Finding a target volume per atom among crystals that contain nickel

Goal: pick, from 12 crystals that contain nickel, a crystal with a volume per atom of 12.8 Å³ within 0.1 Å³. The volume per atom comes from LDA runs in the unnamed code, one candidate at a time.

The table below lists the known mean atomic mass of each candidate.

```
candidate,structure,mean atomic mass (u)
NiPt2,fluorite,149.6
CoNi2RuSi8,P2/m,41.8
InNi4Sn2Sb,I4/mmm,88.6
Ni7CuC2,P4/mmm,49.8
NiPt2RuSi2,R-3m,101.0
FeNiPt2,P4/mmm,126.2
Ta3Co2NiSi3,P3m1,89.3
NiCuPdSb,Pmmm,87.6
NiGe,Pnma,65.7
NiAu2Pt,P-6m2,161.9
NiPdSi,P-62m,64.4
TiCoNiSi6,I4mm,37.1
```

For crystals that contain nickel, earlier results link a higher mean atomic mass to a larger volume per atom in most cases, and the search follows this trend.

We start with NiPt2RuSi2, which gives 14.3 Å³. Above target. Next comes NiGe, with a lower mean atomic mass (65.7 u), and the result is 12.7 Å³. That result matches the target within the tolerance, and this crystal is the one the search looks for.